The task is to find, among 11 crystals of space group R3, a crystal whose band gap is 1.226 eV within 0.200 eV. Each candidate is calculated in turn with r2SCAN+rVV10, using VASP. For each candidate the formation energy has been calculated before, and the values are listed in the table.

```
candidate    formation energy (eV/atom)
SnPb3O6                         −1.4167
Mg2TiSiO6                       −3.1710
Ni2Bi2Se3S3                     −0.2843
NbSn2BiO6                       −1.8532
Ru4Si3Ge                        −0.5625
Ni2P2Se3S3                      −0.3755
Mg2AsPSe6                       −0.6665
In5BN6                          −0.1688
Co2P2Se3S3                      −0.2959
PdIClO8                         −0.0107
Mg2SiSnO6                       −2.7300
```

Among crystals of space group R3, a higher formation energy has mostly gone with a smaller band gap in earlier results, and this guides which candidate to try.

1. The first candidate is NbSn2BiO6, whose band gap comes out at 2.024 eV.
2. The result is above the target. The next candidate should have a higher formation energy, and SnPb3O6, at −1.4167 eV/atom, gives 2.153 eV.
3. The result for SnPb3O6 moved away from the target, against the rule of thumb, so the formation energy is not all that counts. The search goes on. To bring the value down, we move to Mg2AsPSe6, whose formation energy of −0.6665 eV/atom is higher. Its result is 1.922 eV.
4. To bring the value down, we move to In5BN6, whose formation energy of −0.1688 eV/atom is higher. Its result is 0.450 eV.
5. From a linear estimate, a formation energy of about −0.4312 eV/atom should hit the target. Of the remaining crystals, Ni2P2Se3S3 is closest at −0.3755 eV/atom, and its result is 1.301 eV.

That matches the target of 1.226 eV, so this crystal is the one sought.